Our task is to find, among 12 crystals that contain lithium, a crystal with an elastic constant C33 of 48.51 GPa, within 4.00 GPa. Each candidate gets its own PET-MAD-S 1.6 calculation in UPET.

From earlier calculations we already have the volume per atom of each candidate, and we put them in a table.

<table>
<tr><th>candidate</th><th>volume per atom (Å³)</th></tr>
<tr><td>Sr2LiPt (R3m)</td><td>32.9</td></tr>
<tr><td>LiAgCl3 (R3c)</td><td>21.2</td></tr>
<tr><td>KLi2BN2 (I4/mmm)</td><td>11.6</td></tr>
<tr><td>Li4PbSe2I2 (P4/mmm)</td><td>27.8</td></tr>
<tr><td>Li5As (R32)</td><td>16.5</td></tr>
<tr><td>LiZnC12 (P6/mmm)</td><td>12.4</td></tr>
<tr><td>SrLi4Se2Br2 (P4/mmm)</td><td>25.7</td></tr>
<tr><td>LiMgAlF6 (P312)</td><td>9.7</td></tr>
<tr><td>Li2HCl (R-3m)</td><td>13.2</td></tr>
<tr><td>CsLiTeO4 (I-4)</td><td>20.5</td></tr>
<tr><td>LiCuH2 (P4/mmm)</td><td>7.1</td></tr>
<tr><td>Na4LiBr5 (I4/mmm)</td><td>25.3</td></tr>
</table>

For crystals that contain lithium, earlier results tell us something useful: when the volume per atom is larger, the elastic constant C33 is mostly lower. So we let the volume per atom steer the search.

1. Our first calculation, for KLi2BN2, gives an elastic constant C33 of 108.06 GPa.
2. Since we're above the target, we try Na4LiBr5, with its larger volume per atom of 25.3 Å³. It gives 48.52 GPa.

So this is the crystal we are looking for, and we stop after two runs.